Which of 9 crystals of space group Pm-3m that contain sulfur has a density of 6.04 g/cm³, within 0.10 g/cm³? The density is calculated with PET-OMAD-S in UPET 0.3.1, one candidate at a time. Each candidate is listed with its known mean atomic mass:

| candidate | mean atomic mass (u) |
|---|---|
| La3YS4 | 79.23 |
| Cd4Se3S | 89.83 |
| La4TeS3 | 97.43 |
| Y4Se3S | 78.07 |
| Ca3MgS4 | 34.10 |
| Na8SeS3 | 29.92 |
| Ba4S3O | 82.69 |
| Sr4SeS3 | 65.70 |
| Na3SI | 45.59 |

The choice is guided by earlier results for crystals of space group Pm-3m that contain sulfur: a higher mean atomic mass usually comes with a higher density.

The first candidate is Na3SI, with a density of 2.60 g/cm³. The value falls short of the target, so the next candidate has a higher mean atomic mass. La4TeS3, at 97.43 u, gives 5.99 g/cm³. That is close enough to the target, and this crystal is the one looked for.